Screening crystals of space group P2/m by electron–phonon coupling constant

Our target is an electron–phonon coupling constant of 0.207, within 0.020, among 8 crystals of space group P2/m. The electron–phonon coupling constant is calculated one crystal at a time with PBEsol in the unnamed code. From earlier calculations we already know the Fermi velocity of each candidate:

```
candidate  mean Fermi velocity (×10⁵ m/s)
TiNbMo2                             3.919
TiMo3                               4.673
TaNbMo2                             6.198
TaWMo2                              7.593
NbMo3                               7.332
TiTaMo2                             3.993
WMo3                                7.251
NbWMo2                              7.531
```

Earlier results give a guide for crystals of space group P2/m: when the Fermi velocity is higher, the electron–phonon coupling constant is mostly smaller. We begin with NbWMo2, which gives 0.237. Too high, so we move to a higher Fermi velocity and try TaWMo2 (7.593 ×10⁵ m/s), which gives 0.195. Close enough to 0.207. This crystal is the one we were after.